We search for the biaxial strain in the (001) plane that brings the in-plane stress of CsI (rock salt) to -1.15 GPa, with a tolerance of 0.09 GPa. Each run uses PBE+D3(BJ)+SOC in SIESTA 5.4.2. The calculations can be set up for the following settings and no others: -3, -1.5, +1.5 and +3 %.

At +1.5 %, the first calculation yields 0.38 GPa. So far the result is too high. We know that more stretching needs more tensile stress. This points to -3 % as the next setting, which gives -1.09 GPa. This meets the target of -1.15 GPa within the tolerance, and the search stops.